Band gap across crystals that contain tin: search for a target value

Among 13 crystals that contain tin, we look for a band gap of 2.0 eV, to within 0.1 eV, running revTPSS in VASP 6.6.1 for one candidate after another. Before the calculations, each structure was relaxed with PBEsol.

Already known for every candidate is its mean atomic mass, given here.

```
candidate,mean atomic mass (u)
Ge3Sn3N8 (R3),49.01
Si3SnO8 (P3m1),27.58
Ge7Sn (P3m1),78.39
HfNbSn2O6 (P4/mmm),60.48
HfGe2SnO8 (P2/m),47.54
TiSi2SnO8 (Immm),29.23
GeSn3O8 (Immm),46.40
AuPd5Sn2 (Amm2),120.81
Cu2SnS3 (Imm2),57.00
HfSnO4 (P-4m2),60.20
Sr2Ca2GeSn (Pmn2_1),74.46
SiGeSnPb (Pmm2),106.66
GeSnPb2 (Pmm2),151.44
```

Among crystals that contain tin, earlier results show that a higher mean atomic mass mostly goes with a smaller band gap, and the choice follows this. Starting with AuPd5Sn2 gives 0.0 eV. That is too low, so a crystal with a lower mean atomic mass is next: Cu2SnS3, whose mean atomic mass is 57.00 u. It gives 0.0 eV. Too low. Turning to a lower mean atomic mass, the next candidate is Si3SnO8 (27.58 u), which gives 3.5 eV. Linear estimate: a mean atomic mass near 40.19 u. The closest remaining candidate is GeSn3O8 at 46.40 u, which yields 1.1 eV. Since the result falls short of the target, TiSi2SnO8 follows, with a lower mean atomic mass of 29.23 u, and yields 2.1 eV. This crystal is the one sought, matching 2.0 eV. The search ends after five runs.